Target: a density of 3.43 g/cm³ for Na2LiSc3S6 (P2/m), within 0.03 g/cm³. Calculations with PBE in GPAW 26.7.0 search over pressure. The search is limited to runs at 0, 5, 10 and 20 GPa.

A first calculation at 0 GPa yields 2.83 g/cm³.

So far the result is too low, and pressure raises the density. The search therefore moves to 10 GPa: 3.17 g/cm³.

A straight line through the last two runs reaches the target at about 17.6 GPa. The nearest available setting, 20 GPa, gives 3.42 g/cm³.

This is within tolerance of the target, 3.43 g/cm³, and the search ends after three runs.